# Biaxial strain in the (001) plane needed for a chosen volume per atom in Si2GeSn3N8 (Pm)

Which biaxial strain in the (001) plane brings the volume per atom of Si2GeSn3N8 (Pm) to 13.411 Å³ within 0.040 Å³? Runs with PBEsol in VASP answer this. We can only run the calculations at -2.4, -1.2, 0, +1.2 and +2.4 %.

Starting at −2.4 % yields 13.019 Å³. The current value is too low, and stretching a crystal usually gives it more volume. We therefore try 0 % and get 13.432 Å³. This is within the tolerance, so the search ends. Exactly 13.411 Å³ would need about −0.12 %, by interpolation between runs.